Selecting from crystals of two elements by density

To find a density of 9.2 g/cm³ within 0.3 g/cm³ among 14 crystals of two elements, candidates are calculated one at a time with PBE in VASP 6.6.1. The known mean atomic mass of the candidates is as follows:

```
candidate,structure,mean atomic mass (u)
PtRu2,C2/c,132.41
MgB2,P6/mmm,15.31
AlNi,CsCl type,42.84
LiPt2,cubic Laves,132.37
BiF3,Fm-3m,66.49
Ni3Pt,P-6m2,92.79
Fe2As,P-62m,62.20
TiSe,NiAs type,63.42
HfAl,P4/mmm,102.74
Ag3Ir,Pmm2,128.96
PdGe,Pmma,89.53
TbP,rock salt,94.95
SnTe2,Fd-3m,124.64
Au2Sn,P6_3/mmc,170.88
```

The choice uses the trend found earlier for crystals of two elements: a higher mean atomic mass mostly comes with a higher density.

For the first candidate, LiPt2, the density is 12.8 g/cm³. A lower mean atomic mass should lower the result, so Ni3Pt (92.79 u) is calculated next, giving 12.4 g/cm³. This is too high, so a crystal with a lower mean atomic mass follows: Fe2As (62.20 u), which gives 8.2 g/cm³. A straight line through the last two results puts the target at a mean atomic mass of about 69.48 u. Of those left, BiF3 (66.49 u) comes nearest and gives 9.1 g/cm³. This is the crystal sought, and the search ends.